We now ask at which biaxial strain in the (0001) plane the mean nearest-neighbour distance of Si7Ge (R-3m) reaches 2.4966 Å, to within 0.0003 Å, and we answer this with calculations using vdW-DF3-opt2 in Quantum ESPRESSO. The only settings at which we can run the calculation are 0, +0.8, +1.6 and +2.4 %.

Our first run is made at 0 % and returns 2.4878 Å. So far the result is too low. Physics tells us that stretching a crystal usually moves its atoms apart, and following that hint we move to +1.6 %, where the value comes out at 2.4957 Å. That step moved the right way yet fell short, so the next run is at +2.4 %, further along, and it yields 2.4965 Å. Since this is within the tolerance of the target, the search ends at this point.

For reference, the runs discussed above are gathered in the following table in the order in which they were made.

| strain (%) | mean nearest-neighbour distance (Å) |
|---|---|
| 0 | 2.4878 |
| 1.6 | 2.4957 |
| 2.4 | 2.4965 |